We have 10 crystals of space group Pm and want one with a longitudinal speed of sound of 7.29 km/s, allowing 0.20 km/s. Calculations with SevenNet-l3i5+D3(BJ) in SevenNet are made for one candidate at a time. For every candidate the mean atomic mass is known beforehand, and we list it below.

```
candidate   mean atomic mass (u)
Si4GeSnN8                   29.7
MgZn2CdO4                   41.4
HfSi4GeN8                   34.0
ZnHg5S6                    105.1
Gd3YSc4O12                  46.6
ZrHfSiGeO8                  41.5
Mg4ZnCdO6                   30.9
LaLu2YO6                    67.4
Ag2C2SN2O                   39.5
AlGaIn6N8                   56.1
```

Among crystals of space group Pm, a higher mean atomic mass has mostly gone together with a lower longitudinal speed of sound in earlier results, and this guides our choice.

1. We begin with Ag2C2SN2O, for which the calculation gives 2.48 km/s.
2. Since we are below the target, we choose a crystal with a lower mean atomic mass. Mg4ZnCdO6, at 30.9 u, gives 7.25 km/s.

This value is within the tolerance, so this crystal is the one we wanted.